Choosing among films that contain arsenic to match a set electron affinity

The question here is which of 14 films that contain arsenic has an electron affinity of 2.853 eV, to within 0.040 eV. We calculate the electron affinity for one candidate at a time with PBEsol in Quantum ESPRESSO. The band gap of each candidate is already known from earlier calculations and is listed below.

| candidate | crystal structure | film | band gap (eV) |
|---|---|---|---|
| Al2Ga2In2Sb3As3(100) | – | 8 Å, Sb at the surface | 0.3 |
| Al3Ga2As5(11-20) | R3m | 6.0 Å | 0.2 |
| AlBSbAs(11-20) | P3m1 | 3.8 Å | 0.7 |
| Ga2AsN(11-20) | P3m1 | 5.4 Å | 0.5 |
| Ga2AsP(100) | P-4m2 | 9.8 Å | 0.7 |
| Al2SbAs(11-20) | P3m1 | 6.3 Å | 0.5 |
| Ga2In2SbAs3(11-20) | R3m | 4.2 Å | 1.4 |
| B5Sb2AsP2(11-20) | R3m | 3.4 Å | 1.2 |
| Al3In2SbAs4(11-20) | R3m | 8.4 Å | 1.0 |
| Al2Ga2SbAs3(11-20) | R3m | 8.2 Å | 0.8 |
| Tl3AsSe3(11-20) | R3m | 4.9 Å | 1.7 |
| CaLiGaAs2(11-20) | P3m1 | 6.2 Å | 0.7 |
| Al3Ga2As2P3(010) | Cm | 7.8 Å | 1.1 |
| In3SbAs2(11-20) | P3m1 | 4.4 Å | 1.3 |

Previous results for films that contain arsenic point to a trend: a larger band gap mostly comes with a smaller electron affinity. The search follows this trend.

1. The first candidate is Ga2AsP(100), and its electron affinity comes out as 4.348 eV.
2. The result is too high. Choosing a larger band gap, we take Tl3AsSe3(11-20), whose band gap is 1.7 eV, and get 2.872 eV.

This is the crystal in question, found after two runs.